The biaxial strain in the (11-20) plane required for a prescribed minimum direct gap in AlGa2As2P (P3m1)

At which biaxial strain in the (11-20) plane does AlGa2As2P (P3m1) attain a minimum direct gap of 1.59 eV within 0.02 eV? I address this question with HSE06@PBE in GPAW. All structures were relaxed with r2SCAN prior to the calculations reported here. Calculations were feasible at -1.5, -0.75, 0, +0.75 and +1.5 % and at no other setting.

I start at 0 % and obtain 1.88 eV.

The value so far exceeds the target. To find the right direction, I make a second run at -1.5 % and find 1.95 eV.

I reverse direction and go to +1.5 %, because the last step went the wrong way. It gives 1.59 eV.

This is close enough to 1.59 eV to meet the tolerance, and I stopped there.